Target: a band gap of 0.862 eV, within 0.040 eV, from a pool of 9 crystals that contain phosphorus. Each run covers one candidate, using G0W0@PBE in VASP. The structures had been relaxed beforehand with PBE. The candidates and their known mean atomic masses are as follows.

```
candidate,structure,mean atomic mass (u)
Al4As3P,P3m1,45.46
Ga6As5P,Cm,68.66
AlIn3As2P2,Pmm2,72.90
Ga5As2P3,R3m,59.14
Hf2P2S,P-3m1,90.20
B3PN2,Imm2,15.24
Ga4As3P,Cm,66.83
Al2Ga2As3P,Fmm2,56.14
GaBP2,P-4m2,35.62
```

For crystals that contain phosphorus, earlier results mostly pair a higher mean atomic mass with a smaller band gap. Candidates are picked with this in mind. We start with GaBP2, which gives 1.044 eV. Too high. Moving to a higher mean atomic mass, we try Al4As3P (45.46 u) and get 2.299 eV. This run on Al4As3P went the wrong way, showing that mean atomic mass is not the only factor. We continue the search. With the result too high, we turn to AlIn3As2P2, which has a higher mean atomic mass (72.90 u). Result: 0.850 eV. The search is therefore over: this crystal meets 0.862 eV.